At which biaxial strain in the (100) plane does the band gap of SiGe (Amm2) reach 0.14 eV, within 0.02 eV? Calculations with PBE in GPAW answer this. We can run at -1.2, 0, +1.2 and +2.4 % and at no other setting.

First result: 0.33 eV, at 0 %.

This exceeds the target, but a single run cannot show the direction. At +1.2 %, the second run yields 0.15 eV. This lies close enough to the target of 0.14 eV, and the search is complete after two runs.